Calculations with HSE06@PBE, carried out in GPAW, were used to determine the biaxial strain in the (0001) plane at which the band gap of LaYAl2O6 (R32) equals 6.632 eV within 0.010 eV. Before the present calculations, each structure was relaxed with PBE. Results exist for the settings -2, -1, 0 and +1 % only. Intermediate settings were not computed.

The run at +1 %, the first of the series, gives 6.650 eV. A value that is too high at the outermost setting leaves only one direction open. This was the outcome of the first run, and the search continued with −1 %, which gave 6.534 eV. As −1 % and +1 % give values on either side of the target, the next run is at 0 %, with a result of 6.626 eV. This is within the tolerance, and the search ends here.

The table below summarises the runs described above, listed in the sequence in which they were made.

| strain (%) | band gap (eV) |
|---|---|
| 1 | 6.650 |
| −1 | 6.534 |
| 0 | 6.626 |